## Pressure as a means to set the lattice parameter b of ZrTi2Pb3O9 (Cmmm)

The aim here is to find the pressure that gives ZrTi2Pb3O9 (Cmmm) a lattice parameter b of 16.716 Å, within 0.010 Å. All runs use r2SCAN+rVV10, in the unnamed code. The available runs are limited to 0, 2, 4, 6 and 8 GPa.

At 0 GPa, the first run gives 16.955 Å. The result so far is too high. Since pressure usually shortens the lattice parameters, the next setting is 4 GPa. It gives 16.828 Å. A linear estimate from the last two runs puts the target near 7.5 GPa. The closest available setting is 8 GPa, which gives 16.718 Å. That is within the tolerance, so no further run is needed.

The table that follows summarises the runs. Their order is the order of calculation.

| pressure (GPa) | b (Å) |
|---|---|
| 0 | 16.955 |
| 4 | 16.828 |
| 8 | 16.718 |